Task: find the biaxial strain in the (001) plane at which the volume per atom of HfSnO4 (Cmmm) reaches 12.70 Å³, within 0.03 Å³. Calculations with PBE in CP2K 2026.2 answer this. The answer must come from runs at 0, +1, +2 and +3 %, since these are the only settings that can be computed.

The first run, at +3 %, gives 13.26 Å³.

The value is too high. Since stretching a crystal usually gives it more volume, the next run uses +2 %, which gives 13.06 Å³.

A linear estimate from the last two runs puts the target at about +0.2 %. The run at 0 %, the closest setting, gives 12.70 Å³.

The search ends at 0 %: 12.70 Å³ meets 12.70 Å³, after three runs.